This entry searches 9 crystals of space group Cm for one with an estimated Vickers hardness of 3.12 GPa, allowing 0.30 GPa. I calculate candidates in turn with SevenNet-l3i5, using SevenNet. Earlier calculations provide the mean nearest-neighbour distance for all candidates, listed here.

| candidate | mean nearest-neighbour distance (Å) |
|---|---|
| Al4GaInN6 | 1.9249 |
| Ga7SbAs2P4 | 2.4143 |
| AlIn5P6 | 2.4980 |
| AlB5P6 | 1.9862 |
| AlGa2InSb2As2 | 2.5662 |
| Al3GaInAs5 | 2.5025 |
| AlGa2As2P | 2.4113 |
| Si3GeC2 | 1.9788 |
| AlGa4SbAs3P | 2.4677 |

For crystals of space group Cm, those whose mean nearest-neighbour distance is larger have mostly had an estimated Vickers hardness that is lower, according to earlier results. That guides which candidate comes next.

First candidate: AlGa4SbAs3P, with an estimated Vickers hardness of 4.57 GPa. Above target. The next choice is AlGa2InSb2As2, with a larger mean nearest-neighbour distance of 2.5662 Å, giving 3.23 GPa. So this is the crystal that fits the target of 3.12 GPa. The search ends after two runs.